Search for a specified maximum atomic spin moment among crystals of three elements

This memo describes a search among 14 crystals of three elements for one with a maximum atomic spin moment of 3.3 μB, within 0.2 μB. Candidates are calculated one by one with PBE+U in VASP.

For each candidate, the volume per atom is already known from previous calculations and is listed below.

```
candidate  structure  volume per atom (Å³)
Gd2Ni5Si4       C2/m                 15.13
Mn2S3O8         C2/c                 16.68
Rb4Mn2O5        C2/c                 21.16
EuAl3Pd2      P6/mmm                 18.86
Gd5Zn2Ru3      I2_13                 22.69
EuCrSb3         Pbcm                 26.11
EuAl9Pt     P6_3/mmc                 18.93
Eu2FeSb2      P6_3mc                 29.57
MnZn6O8        Fm-3m                 10.16
Gd2CdP2       Cmc2_1                 22.86
Al2FeF9        P-3m1                 12.94
Ca3Co2O6        R-3c                 11.40
GdAg12Rh       Fm-3c                 19.68
KFe3F10         Pma2                 13.21
```

For crystals of three elements, earlier results indicate that the maximum atomic spin moment is mostly larger where the volume per atom is larger. This trend is used to select the next candidate.

A first calculation, for Gd2CdP2, gives 7.0 μB. With the result too high, a candidate with a smaller volume per atom is selected, namely MnZn6O8 at 10.16 Å³. It yields 3.2 μB. The crystal sought has thus been found after two runs.